For TlS (I4/mcm), the share of Tl replaced by Ga is sought at which the volume per atom comes to 28.338 Å³, with a tolerance of 0.300 Å³. Each run uses MACE-MPA-0 as implemented in MACE 0.3.16. The available runs are restricted to the settings 0, 25, 50, 75 and 100 %.

A first calculation at 75 % gives 23.349 Å³.

The result lies below the target. To establish the direction, a second calculation is carried out at 25 %, which yields 26.002 Å³.

Moving further in the same direction, to 0 %, gives 28.142 Å³, since the previous step was insufficient.

This meets the target within the tolerance, and the search is concluded.